Among 10 sheets that contain copper, the one sought has an energy above the bulk of 0.238 J/m², allowing 0.010 J/m². Its energy above the bulk is obtained candidate by candidate with PET-OMat-S+D3(BJ) in UPET 0.3.1.

Earlier calculations give the layer spacing of each candidate, as listed below.

<table>
<tr><th>candidate</th><th>form</th><th>layer spacing (Å)</th></tr>
<tr><td>InCuTe2</td><td>3 layers</td><td>5.8424</td></tr>
<tr><td>GaCuI4</td><td>2 layers</td><td>6.5117</td></tr>
<tr><td>Cu2WSe2S2</td><td>2 layers</td><td>5.1590</td></tr>
<tr><td>Al2Cu2Bi2S3Cl8</td><td>2 layers</td><td>11.5798</td></tr>
<tr><td>CuCl</td><td>4 layers</td><td>5.6040</td></tr>
<tr><td>Cu2SO4</td><td>3 layers</td><td>3.6409</td></tr>
<tr><td>CuAgI2</td><td>2 layers</td><td>6.1734</td></tr>
<tr><td>CuTe2Cl</td><td>3 layers</td><td>5.3376</td></tr>
<tr><td>InCuP2Se6</td><td>2 layers</td><td>6.4220</td></tr>
<tr><td>GaCuBr4</td><td>3 layers</td><td>6.0911</td></tr>
</table>

Among sheets that contain copper, a larger layer spacing has mostly gone with a lower energy above the bulk in earlier results, and the search uses this to choose.

A first calculation, for InCuP2Se6, yields 0.278 J/m².

With the result too high, GaCuI4 is chosen for its larger layer spacing of 6.5117 Å. It returns 0.304 J/m².

The result for GaCuI4 moved away from the target, against the rule of thumb, so the layer spacing is not all that counts. With the result too high, Al2Cu2Bi2S3Cl8 is chosen for its larger layer spacing of 11.5798 Å. It returns 0.239 J/m².

After three runs, Al2Cu2Bi2S3Cl8 is found to meet the target with a result of 0.239 J/m².